**Finding a target band gap among crystals that contain tantalum**

We look for a band gap of 3.100 eV, within 0.040 eV, among 8 crystals that contain tantalum. Each candidate is calculated separately. The method is LDA (VWN), the program FLEUR. The atomic positions and cells had been relaxed with HSE06 before these runs. For each candidate we already know the mean atomic mass:

```
candidate                  mean atomic mass (u)
NaTaO3 (cubic perovskite)                 50.39
TaAgO3 (cubic perovskite)                 67.36
LiTaO3 (cubic perovskite)                 47.18
Ba2ScTaO6 (Fm-3m)                         59.66
BaCaScTaO6 (F-43m)                        49.93
Sr2TaAlO6 (Fm-3m)                         47.92
Ca2ScTaO6 (Fm-3m)                         40.21
KTaO3 (cubic perovskite)                  53.61
```

Earlier results for crystals that contain tantalum show a pattern. Those with a higher mean atomic mass mostly have a smaller band gap. We use this to choose the next candidate.

The search begins with Sr2TaAlO6, which gives 3.622 eV. Too high. We need a higher mean atomic mass, so we take KTaO3 (53.61 u). It gives 2.081 eV. Linear estimate puts the mean atomic mass at about 49.85 u, so BaCaScTaO6 (49.93 u) is next. It gives 3.065 eV. This crystal meets the target of 3.100 eV. The search ends after three runs.